## Which share of Si replaced by Ge gives W2MoSi6 (C222) the lattice parameter c we want

At what share of Si replaced by Ge does the lattice parameter c of W2MoSi6 (C222) come to 6.647 Å, to within 0.007 Å? I looked for it with LDA, run in VASP. The runs are limited to 0, 16.7, 50, 83.3 and 100 %.

Starting at 16.7 %, I got 6.600 Å.

This is too low. I needed a second point to see the direction. At 0 % I get 6.569 Å.

A straight line through the last two runs reaches the target at about 42 %. The nearest available setting is 50 %, which gives 6.650 Å.

This hits the target: 50 % gives 6.650 Å.